Objective: find the pressure at which the volume per atom of TiNbMo2N4 (Cm) reaches 10.413 Å³ within 0.008 Å³. Each run is a MACE-MPA-0 calculation in MACE. Runs are available only at the following settings: 0, 1.5, 3 and 4.5 GPa.

Starting at 0 GPa, the result is 10.469 Å³. As pressure lowers the volume per atom, a value that is too high indicates on which side to continue. The next run uses 3 GPa and yields 10.359 Å³. The last two results, joined by a straight line, put the target near 1.5 GPa. The run is made at 1.5 GPa, the closest available setting, and gives 10.413 Å³. This is within the tolerance, and the search ends.